### A crystal with the chosen density among crystals that contain selenium

Goal: a density of 4.9 g/cm³, within 0.1 g/cm³, among 12 crystals that contain selenium. The density comes from HSE06+D3 calculations in VASP, one candidate at a time. The candidates and their known mean atomic masses are:

| candidate | structure | mean atomic mass (u) |
|---|---|---|
| SnSe2 | P6_3mc | 92 |
| InSbSe | Pm | 105 |
| Mg2AsPSe6 | R3 | 63 |
| H4SeCN2 | Pmc2_1 | 15 |
| Bi6Te3Se2S4 | Cm | 128 |
| Hf2TiSe5S | P3m1 | 92 |
| SnSeS | P3m1 | 77 |
| Zr3HfSe12 | Cm | 87 |
| Sb3As5Se12 | Pm | 84 |
| Bi4P2Se3 | P-3m1 | 126 |
| Bi6Te3Se4S2 | P-1 | 134 |
| SbAs3Te4Se2 | Pm | 101 |

Among crystals that contain selenium, the mean atomic mass and the density have mostly risen together in earlier results: where the mean atomic mass is higher, the density is usually higher. The search uses this as a guide.

Starting with Bi4P2Se3, the density is 7.8 g/cm³.

Above target. The next choice is SnSeS, with a lower mean atomic mass of 77 u, giving 5.1 g/cm³.

The last two results, on a straight line, call for a mean atomic mass near 73 u. Mg2AsPSe6 comes closest with 63 u and gives 4.2 g/cm³.

Summary after three runs: the search found no crystal. With 4.9 g/cm³ as the target, the search rule and the results in hand place the wanted mean atomic mass between 63 u and 77 u, and no remaining candidate has a value there. The closest result was 5.1 g/cm³, for SnSeS.